Problem: for NiPdSi2 (Pmn2_1), which thickness of a film with (010) faces brings the mean nearest-neighbour distance to 2.3339 Å within 0.0004 Å? Each trial is an r2SCAN calculation in the unnamed plane-wave code. The available settings are limited to 5.4, 10.7, 16.1 and 21.5 Å.

The first run, at 5.4 Å, gives 2.3235 Å.

Result of the first run: too low, at the end of the range. Hence the search continues on the one remaining side, with 10.7 Å, which gives 2.3315 Å.

Still short of the target in the right direction, we move further to 16.1 Å. It yields 2.3341 Å.

The result meets the target 2.3339 Å within the tolerance, so no further run is needed.